At which strain along [010] under uniaxial stress does the density of HfTi2WO8 (Imm2) reach 7.23 g/cm³, within 0.01 g/cm³? I answer this with r2SCAN calculations in VASP 6.6.1. I can give results for -2.4, -1.6, -0.8 and 0 % only, since these are the settings at which runs are possible.

The run at -2.4 % comes first and gives 7.33 g/cm³.

The value so far is too high. Since stretching a crystal usually lowers its density, I moved to -0.8 %, which gave 7.26 g/cm³.

A linear estimate from the last two runs puts the target near -0.11 %, so I run at 0 %, the closest available setting. It gives 7.23 g/cm³.

It meets the target of 7.23 g/cm³ within the tolerance, so I made no further runs.

I collect the runs from this section in the following table, in chronological order.

| strain (%) | density (g/cm³) |
|---|---|
| -2.4 | 7.33 |
| -0.8 | 7.26 |
| 0 | 7.23 |